We determine the biaxial strain in the (0001) plane for which the density of Pb6As3P (R-3m) equals 7.682 g/cm³ within 0.004 g/cm³, and we do so by running PBEsol calculations in the unnamed code. For this question, the available settings are 0, +0.5, +1 and +1.5 %, and we cannot compute any values in between.

We start at 0 % and obtain 7.733 g/cm³.
The current value is too high, and stretching a crystal usually lowers its density. The next setting is therefore +0.5 %. It returns 7.706 g/cm³.
Drawing a straight line through the last two results, we place the target at about +0.94 %. At +1 %, the nearest setting we can use, the result is 7.680 g/cm³.
This lies within the tolerance of the target, so the search ends after three runs.